Calculations with r2SCAN, run in GPAW, are made one candidate at a time to find which of 14 crystals of space group Cm reaches a band gap of 1.532 eV, within 0.100 eV.

Below, the formation energy of each candidate is given as found in earlier calculations.

```
candidate     formation energy (eV/atom)
Ag2SbPS6                          -0.174
Al5Cu4Au                          -0.245
Si4Ge3SnPbC3                       0.465
LuNb2AlO8                         -3.167
YSc4Al2N7                         -1.803
In4BP5                            -0.224
Ta5WN3                            -0.868
ScHfVW2Mo                         -0.033
CaMg2CdTe4                        -1.051
Zr3NbMo2N6                        -1.191
Al4BP5                            -0.570
Al5Ga3Sb3As5                      -0.416
Y2SiGeO7                          -3.146
Ge2Bi2Te5                         -0.099
```

Earlier results for crystals of space group Cm show that those with a higher formation energy mostly have a smaller band gap. This guides the choice of candidates. We start with Ag2SbPS6, which gives 1.082 eV. Since the value is too low, we turn to Al4BP5, with a lower formation energy of -0.570 eV/atom. The result is 1.502 eV. With this result, the search has found its crystal after two runs.